### Adjusting the biaxial strain in the (11-20) plane to set the density of Zn5CdSeS5 (P3m1)

We want to find the biaxial strain in the (11-20) plane at which Zn5CdSeS5 (P3m1) has a density of 4.298 g/cm³, give or take 0.010 g/cm³. The runs use PBE in GPAW. Keep in mind that calculations can be run only at -2, -1, 0, +1 and +2 %, so the answer has to be one of these settings.

The first run, at 0 %, gives 4.345 g/cm³. The result so far is too high, and stretching a crystal usually lowers its density. On that basis the search continues with +2 %, which returns 4.241 g/cm³. From the last two runs, a linear estimate gives about +0.9 %. At +1 %, the nearest available setting, the result is 4.294 g/cm³. That is close enough to the target of 4.298 g/cm³, and the search stops after three runs.